## Finding the pressure at which Ba2NbBiO6 (P4/mmm) reaches a wanted volume per atom

We look for the pressure at which Ba2NbBiO6 (P4/mmm) has a volume per atom of 15.126 Å³ (to within 0.080 Å³), using PBE in VASP. Runs can be performed at 0, 4, 8, 12 and 16 GPa, but not at any intermediate setting.

We start at 4 GPa, which gives 15.749 Å³. So far the value is too high. We know that pressure lowers the volume per atom, so the search continues with 12 GPa and obtains 14.928 Å³. With the target between the values at 4 GPa and 12 GPa, we run at 8 GPa and get 15.317 Å³. Between the neighbouring settings 8 GPa and 12 GPa the result passes through 15.126 Å³, yet neither run falls within the tolerance. Of the two, 8 GPa is closer, giving 15.317 Å³. Interpolating linearly, we expect the target at roughly 10.0 GPa.